To find the biaxial strain in the (0001) plane that gives Al5GaAs5P (P3m1) a volume per atom of 17.975 Å³ (within 0.020 Å³), I ran a series of SevenNet-l3i5 calculations in SevenNet. Of all the settings one might want, only -2.25, -1.5, -0.75 and 0 % can actually be computed.

At 0 % the result is 18.383 Å³. So far the result is too high, and because stretching a crystal usually gives it more volume, the search moves to -0.75 %. That run gives 18.244 Å³. The linear estimate from the last two runs is about -2.20 %. The nearest setting I can use is -2.25 %, and it gives 17.965 Å³. This result is close enough to 17.975 Å³, and the search ends after three runs.